For In2SeS (single layer), the biaxial strain in its plane is sought at which the band gap comes to 2.09 eV, with a tolerance of 0.03 eV. The runs are r2SCAN calculations performed in GPAW 26.7.0. Runs can be performed at -1.2, 0, +1.2 and +2.4 % and at no other settings.

The search begins at −1.2 %, where the value is 2.31 eV. The search began at an extreme of the available settings. The value obtained there was too high, which leaves only settings on one side. Of these, +1.2 % is taken next and gives 1.87 eV. A straight line through the last two runs reaches the target at about 0.0 %. The nearest available setting, 0 %, gives 2.09 eV. With this result inside the tolerance, the search ends.

The table below lists every run from the preceding description, ordered by time of execution.

| strain (%) | band gap (eV) |
|---|---|
| −1.2 | 2.31 |
| 1.2 | 1.87 |
| 0 | 2.09 |